### Finding the pressure at which HfTi3O8 (C222) attains a chosen lattice parameter a

This section concerns the pressure needed for the lattice parameter a of HfTi3O8 (C222) to reach 5.4005 Å, within a tolerance of 0.0030 Å. I ran PET-MAD-S 1.6 calculations in UPET at successive settings. Calculations can be carried out only at the following settings: 0, 4, 8, 12 and 16 GPa.

The first run, at 0 GPa, gave 5.4227 Å. Given that pressure usually shortens the lattice parameters, and that the value so far was too high, the appropriate next setting was 8 GPa. At this setting I found 5.3862 Å. A linear estimate from the last two runs places the target near 4.9 GPa. I therefore ran at 4 GPa, the closest setting available, and obtained 5.4025 Å. With this value inside the tolerance, I stopped the search after three runs in total.